Which of 10 crystals with the cubic perovskite structure has a lattice parameter a of 4.10 Å, within 0.01 Å? The lattice parameter a is calculated with MACE-MPA-0 in MACE, one candidate at a time. For every candidate, the mean atomic mass is already known:

```
candidate  mean atomic mass (u)
CaTaO3                       54
LaCoO3                       49
GeSnO3                       48
LaFeO3                       49
BaTaO3                       73
NaSbO3                       39
CaGeO3                       32
SrTiO3                       37
YGaO3                        41
HfGeO3                       60
```

The choice of candidates draws on a trend seen in crystals with the cubic perovskite structure. There, a higher mean atomic mass mostly goes with a larger lattice parameter a. The search opens with CaTaO3. Its lattice parameter a is 4.02 Å. The result falls short. We turn to a crystal with a higher mean atomic mass: HfGeO3, at 60 u. Its result is 4.10 Å. The result falls within the tolerance. This is the crystal the search set out to find.